A search over the biaxial strain in its plane for the film height of TaS2 (single layer)

The film height of TaS2 (single layer) depends on the biaxial strain in its plane, and the task is to find the setting at which it equals 2.97 Å within 0.01 Å. All calculations use PBE in Quantum ESPRESSO. It should be kept in mind that the runs are restricted to the settings 0, +0.8, +1.6 and +3.2 %.

The search begins at +0.8 %, where the result is 3.04 Å. This is too high, and a single run does not show which way the setting should move, so a second run is made at +3.2 %. It gives 2.97 Å. This result lies close enough to the target, so no further runs are needed.